Locating a prescribed maximum zone-centre phonon frequency without LO shift within crystals of space group P6_3mc that contain sulfur

Target: a maximum zone-centre phonon frequency without LO shift of 316.8 cm⁻¹, within 3.0 cm⁻¹. Candidates: 9 crystals of space group P6_3mc that contain sulfur. Method: PBE in VASP, one candidate per run. The table lists the volume per atom of every candidate, taken from earlier calculations.

| candidate | volume per atom (Å³) |
|---|---|
| Hg2SeS | 28.9 |
| CdHSCl | 22.4 |
| CdS | 26.2 |
| HgS | 27.0 |
| CdPbSeS | 29.7 |
| Cd2SeS | 27.9 |
| Zn2SeS | 21.9 |
| ZnS | 20.2 |
| ZnHgS2 | 23.4 |

The choice of the next candidate follows a trend from earlier results for crystals of space group P6_3mc that contain sulfur: where the volume per atom is larger, the maximum zone-centre phonon frequency without LO shift is mostly lower. Run 1: CdPbSeS, with a maximum zone-centre phonon frequency without LO shift of 208.8 cm⁻¹. The value is too low. The candidate Hg2SeS has a smaller volume per atom, 28.9 Å³, and its result is 237.8 cm⁻¹. A straight line through the last two results puts the target at a volume per atom of about 26.7 Å³. Of the remaining candidates, HgS comes nearest (27.0 Å³) and gives 265.0 cm⁻¹. By a linear estimate, the target corresponds to a volume per atom of about 23.4 Å³. Among the remaining crystals, ZnHgS2 at 23.4 Å³ is closest. It gives 313.9 cm⁻¹. The crystal meets the criterion, so no further candidate is needed. Total: four runs.